Locating a target transverse strain for Nb3Sb (Pm-3n) by scanning the strain along [001] under uniaxial stress

For Nb3Sb (Pm-3n), the strain along [001] under uniaxial stress giving a transverse strain of 0.45 % within 0.05 % is sought through r2SCAN calculations in VASP. Within this study, simulations are restricted to -2, -1, +1 and +2 %.

At -1 %, the initial calculation yields 0.23 %.

The value so far is too low. Since a crystal that is stretched in one direction usually shrinks across it, the next run uses -2 % and gives 0.48 %. Since this matches the target of 0.45 % within the tolerance, no further runs are needed.